## A crystal among crystals of four elements with the target mean nearest-neighbour distance

The question was which of these 17 crystals of four elements reaches a mean nearest-neighbour distance of 1.964 Å, give or take 0.050 Å. I worked through them one by one with PBE+D3(BJ) in VASP. I already had the mean atomic mass for all of them:

\begin{tabular}{lr}
\hline
candidate & mean atomic mass (u) \\
\hline
AgBiH4O4 (P2/m) & 38.5 \\
Al2InB3N6 (Amm2) & 23.8 \\
Nb2W2TeSe7 (Cm) & 102.8 \\
W2Mo2SeS7 (P3m1) & 71.9 \\
VMoSe2S2 (P-6m2) & 61.5 \\
NbWBr2N2 (Cm) & 77.4 \\
Ti4Te3Se3S2 (P3m1) & 72.9 \\
Li2SiPbO4 (Pmmm) & 39.1 \\
Bi3As3Te4Se2 (P3m1) & 126.7 \\
ZrTaTe3S (Pm) & 114.5 \\
NbSn3Se6S2 (P3m1) & 82.2 \\
ZrHfNb2O8 (Pmm2) & 48.6 \\
ZrHf4TeSe9 (P3m1) & 109.6 \\
YBiTeO2 (I4mm) & 91.5 \\
AlPd3Bi2I2 (I-4m2) & 127.3 \\
Nb2PbBi2O9 (I4/mmm) & 68.2 \\
LiAuICl (Pmm2) & 91.6 \\
\hline
\end{tabular}

I chose with one rule in mind: for crystals of four elements, earlier results show the mean atomic mass and the mean nearest-neighbour distance mostly rise together, so a higher mean atomic mass points to a larger mean nearest-neighbour distance. The first candidate was ZrTaTe3S. Its mean nearest-neighbour distance is 2.654 Å. The result exceeded the target, and a candidate with a lower mean atomic mass was chosen, Nb2PbBi2O9 at 68.2 u. This gave 2.113 Å. A linear estimate from the two latest results gives a mean atomic mass near 55.4 u. I picked VMoSe2S2, whose mean atomic mass of 61.5 u is closest, and found 2.436 Å. This didn't follow the rule: VMoSe2S2 took me further from the target. Evidently mean atomic mass doesn't decide everything, so I continued. As the value exceeded the target, Al2InB3N6, whose mean atomic mass is lower at 23.8 u, was calculated next and gave 1.603 Å. Following a straight line through the last two results, the target lies at a mean atomic mass of about 40.1 u. The nearest crystal left is Li2SiPbO4 (39.1 u), and its result was 1.952 Å. So this one fits, and I did not need to look further.